The aim is to find, among 12 crystals that contain indium, one with an elastic constant C11 of 189.50 GPa, within 8.00 GPa. Candidates are calculated one by one with MACE-MPA-0 in MACE. Earlier calculations give the volume per atom of each candidate:

```
candidate           volume per atom (Å³)
Mn3InC (Pm-3m)                      12.7
Sc2InN3 (P-3m1)                     12.0
Sc2GaInS6 (P-6m2)                   22.3
LiInPt2 (P4/mmm)                    16.0
Mg2InCuS4 (I-42m)                   22.6
TiInO3 (R3c)                        11.8
GaIn2SbAs2 (I-4m2)                  29.8
Ti4AlInN2 (P-6m2)                   13.9
InNi2Ag (F-43m)                     15.0
AlInBi2 (P-4m2)                     36.2
Ga3In5Pd4 (P-43m)                   21.1
ScInO3 (R3)                         13.3
```

Among crystals that contain indium, a larger volume per atom has mostly gone with a lower elastic constant C11 in earlier results. The choice follows this trend.

Ti4AlInN2 comes first. Its elastic constant C11 is 273.34 GPa. The last result is too high. A larger volume per atom points to Ga3In5Pd4 (21.1 Å³), which gives 89.61 GPa. A linear estimate from the last two results gives a volume per atom of about 17.2 Å³. The closest remaining candidate is LiInPt2, with 16.0 Å³. It gives 186.16 GPa. That matches 189.50 GPa within the tolerance. The search stops after three runs.